Finding the strain along [100] under uniaxial stress that gives Li2Al2SiGe3O12 (P1) a set uniaxial stress

The strain along [100] under uniaxial stress is sought at which the uniaxial stress of Li2Al2SiGe3O12 (P1) comes to -2.362 GPa (tolerance 0.200 GPa). Method: rigid-ion Morse in LAMMPS. Only the settings -1.6, -0.8, +0.8 and +1.6 % are available for runs.

At +0.8 %: 1.162 GPa. Because more stretching needs more tensile stress, a value that is too high calls for -0.8 %. Result: -1.187 GPa.

The last two runs, joined by a straight line, point to about -1.60 %. At -1.6 %, the closest available, the result is -2.380 GPa. The result is close enough to -2.362 GPa, so the search is complete after three runs.